**Finding the strain along [001] under uniaxial stress that gives NbCrN2 (Pmm2) a chosen Fermi velocity**

Which strain along [001] under uniaxial stress gives NbCrN2 (Pmm2) a Fermi velocity of 2.543 ×10⁵ m/s, within 0.010 ×10⁵ m/s? Runs with WC in Quantum ESPRESSO 7.5 settle it. The available settings are -1.2, 0, +1.2 and +2.4 %, and no others can be run.

A run at 0 % yields 2.698 ×10⁵ m/s. That is too high, and one run does not show which way to go. A second run at -1.2 % gives 2.776 ×10⁵ m/s. A straight line through the two latest runs points to about +2.4 %. The run at +2.4 %, closest to it, gives 2.546 ×10⁵ m/s. This is within the tolerance of the target, so the search ends.